The task was to find which of 10 crystals that contain arsenic had a mean nearest-neighbour distance of 2.404 Å, within 0.020 Å. The mean nearest-neighbour distance was calculated with LDA in CP2K for one candidate at a time.

The mean atomic mass of each candidate was already known and is listed in the following table.

| candidate | structure | mean atomic mass (u) |
|---|---|---|
| Ga2InAs3 | P3m1 | 80 |
| AlGa3AsN3 | P3m1 | 44 |
| AlGa2As3 | I-4m2 | 65 |
| Al3Ga5Sb3As5 | P3m1 | 73 |
| Al2Ga5As5P2 | R3m | 60 |
| Al3As2P | Imm2 | 44 |
| Ga3AsN2 | I-4m2 | 52 |
| Al2GaBiAs2 | P3m1 | 80 |
| Zn5CdAs4 | P-42m | 74 |
| Ca6AsP2I3 | C2/m | 63 |

Among crystals that contain arsenic, a higher mean atomic mass had mostly come with a larger mean nearest-neighbour distance in earlier results, so this trend was followed when picking candidates.

The first candidate was AlGa2As3, with a calculated mean nearest-neighbour distance of 2.434 Å. To bring the value down, a candidate with a lower mean atomic mass was needed. The choice was Ca6AsP2I3, at 63 u, and its result was 2.929 Å. The result for Ca6AsP2I3 moved away from the target, against the rule of thumb, which showed that the mean atomic mass was not all that mattered. The search continued. To bring the value down, a candidate with a lower mean atomic mass was needed. The choice was AlGa3AsN3, at 44 u, and its result was 1.978 Å. A linear estimate from the last two results placed the target at a mean atomic mass of about 53 u. The nearest candidate left was Ga3AsN2 (52 u), which gave 2.056 Å. Because the result was too low, the search turned to a higher mean atomic mass. Al2Ga5As5P2, with a mean atomic mass of 60 u, gave 2.395 Å. This crystal was therefore the one sought, found after five runs.